The question was what biaxial strain in the (010) plane brings the density of NaLiIr2O4 (P2/m) to 8.86 g/cm³, give or take 0.03 g/cm³. I searched for the answer with PBE in SIESTA. Any run I do has to be at one of -2.4, -1.2, 0, +1.2 and +2.4 %, as no other settings are possible.

My first run, at +1.2 %, gave 9.01 g/cm³.

The last result was too high, and since stretching a crystal usually lowers its density, +2.4 % was the sensible next setting. That run gave 8.87 g/cm³. Close enough to the target, so I stopped here.